Which of the crystals that contain selenium has the minimum direct gap we need

I went looking among 13 crystals that contain selenium for one with a minimum direct gap of 1.29 eV (tolerance 0.05 eV), running GPAW 26.7.0 with LDA on one candidate after another. Before these calculations I had relaxed the crystal structures with r2SCAN.

The mean atomic mass is already known for every candidate, and I list it below.

| candidate | structure | mean atomic mass (u) |
|---|---|---|
| Zn4Te2SeS | P3m1 | 78.5 |
| Pb4TeSe2S | C2/m | 143.3 |
| Zn3PbTe2Se2 | Pm | 102.1 |
| BeCd2SeS2 | Imm2 | 62.8 |
| Mg2GaCuSe4 | I-42m | 62.2 |
| Mg3Zn3SeS5 | P3m1 | 42.4 |
| Bi2SeO2 | I4/mmm | 105.8 |
| Zn3CdSe4 | Pmm2 | 78.1 |
| MgCdSeS | Pmm2 | 61.9 |
| ZrZnCu2Se4 | I-42m | 74.9 |
| Mg5PbSe3S3 | Cm | 55.2 |
| ZnCdSeS | Pmm2 | 72.2 |
| MgCdSe2 | P-4m2 | 73.7 |

Among crystals that contain selenium, a higher mean atomic mass has mostly gone with a smaller minimum direct gap in earlier results. I let that steer which candidate to try.

I began with Zn3CdSe4 and found a minimum direct gap of 0.74 eV. As the last result was too low, the search moved to a lower mean atomic mass and took Mg5PbSe3S3 (55.2 u), giving 2.40 eV. From a linear estimate based on the last two results, the target should be near a mean atomic mass of 70.5 u. The closest remaining candidate is ZnCdSeS, at 72.2 u, which gave 0.71 eV. A straight line through the last two results puts the target at a mean atomic mass of about 66.4 u. Of the crystals left, BeCd2SeS2 comes nearest (62.8 u), and it gave 1.32 eV. So this one fits, and I did not need to look further.